Consider Co4NiSi10 (C2/m). Calculations with PBE in the unnamed code are used to find the strain along [010] under uniaxial stress at which its volume per atom equals 12.79 Å³, to within 0.01 Å³. We are restricted to the settings -3.6, -2.4, -1.2 and 0 %, and no other runs can be performed.

At 0 %, the starting point, the result is 12.89 Å³. So far the value is too high. Since stretching a crystal usually gives it more volume, the next setting should lie on the side that corrects this, and we therefore try -2.4 %, which gives 12.79 Å³. The result lies within the tolerance, and the search for 12.79 Å³ is complete after two runs.